# Tuning of the electron affinity of SiO2 (rutile) by thickness of a film with (100) faces

The thickness of a film with (100) faces at which the electron affinity of SiO2 (rutile) reaches 3.88 eV within 0.01 eV is sought. It is determined by PBE calculations with GPAW with local orbitals. Calculations can be carried out only at 6.3, 10.6, 14.8 and 19 Å.

A first run is made at 10.6 Å, giving 3.93 eV. Since the result is too high and one run does not show the direction, 6.3 Å is tried next. The result is 4.03 eV. The step was in the wrong direction. At 14.8 Å, on the opposite side, 3.88 eV is obtained. With this, 3.88 eV is matched within the tolerance after three runs, and the search is closed.

For reference, the runs are tabulated below in the order of execution.

```
thickness (Å)  electron affinity (eV)
10.6                             3.93
6.3                              4.03
14.8                             3.88
```